## Searching crystals of space group R3 for a specified band gap

The task is to find which of 16 crystals of space group R3 has a band gap of 2.88 eV, within 0.10 eV. The band gap is calculated for one candidate at a time with LDA in FLEUR. Geometries were taken from a prior relaxation with PBE.

The candidates and their known mean atomic mass are listed below.

```
candidate   mean atomic mass (u)
MgZnSn2O6                  42.31
Al2GaInO6                  33.45
GaIn2BiO6                  60.43
ScIn3O6                    48.54
Al4Ni3Pt                   59.89
Co6PdPtSi8                 54.99
Zn4Ni3Pt                   79.08
ZnCdSiGeO6                 37.45
LuAl2GaO6                  39.47
AlCuSn2O6                  42.39
Al3InO6                    29.18
MgSn2PbO6                  56.49
AlGa2InO6                  37.72
Co3IrSi3Ge                 65.74
Mg2GeSnO6                  33.59
Co3IrSi4                   60.17
```

For crystals of space group R3, earlier results indicate that the band gap is mostly smaller where the mean atomic mass is higher. This trend is used to select the next candidate.

The search begins with Al3InO6, which gives 3.40 eV.

The result is too high. The next candidate therefore has a higher mean atomic mass: Mg2GeSnO6, at 33.59 u, which gives 2.26 eV.

A linear estimate from the last two results puts the target near a mean atomic mass of 31.19 u. The nearest remaining candidate is Al2GaInO6 (33.45 u), which yields 2.88 eV.

This lies within the tolerance, which identifies this crystal as the one sought.